Which of 9 crystals of space group Pnnm had a minimum optical phonon frequency of 185 cm⁻¹, within 5 cm⁻¹? We calculated one candidate after another with PET-OMAD-S in UPET. Values of volume per atom for all candidates were already available from earlier calculations:

| candidate | volume per atom (Å³) |
|---|---|
| FeAs2 | 14.77 |
| FeTe2 | 20.61 |
| SrCl2 | 32.52 |
| CdCl2 | 24.42 |
| RuP2 | 14.28 |
| OsAs2 | 16.89 |
| LiAgS2 | 17.54 |
| SiC | 10.78 |
| PtGe2 | 17.42 |

Earlier results for crystals of space group Pnnm showed that those with a larger volume per atom mostly had a lower minimum optical phonon frequency, and this guided the choice.

For the first candidate, LiAgS2, the minimum optical phonon frequency came out as 50 cm⁻¹.

Since the result was too low, we chose SiC, with a smaller volume per atom of 10.78 Å³. It gave 185 cm⁻¹.

This was the crystal being looked for, and the search ended there.